### Si5SnC6 (P3m1): minimum direct gap controlled by biaxial strain in the (0001) plane

Calculations with PBE+D3, carried out in CP2K, are used to find the biaxial strain in the (0001) plane that brings the minimum direct gap of Si5SnC6 (P3m1) to 2.61 eV, within 0.02 eV. Structural relaxation preceded these calculations and was done with PBE. Runs exist for -2.4, -1.2, 0, +1.2 and +2.4 % only.

At −2.4 %, the starting point, the result is 2.42 eV. Too low a value at the very first setting, which lies at one end of the range, leaves settings on one side only. Of these, 0 % is tried next and gives 2.71 eV. The last two runs, joined by a straight line, point to roughly −0.8 %. −1.2 % is the closest setting available and yields 2.60 eV. That result meets the target of 2.61 eV within the tolerance, so no further runs are needed.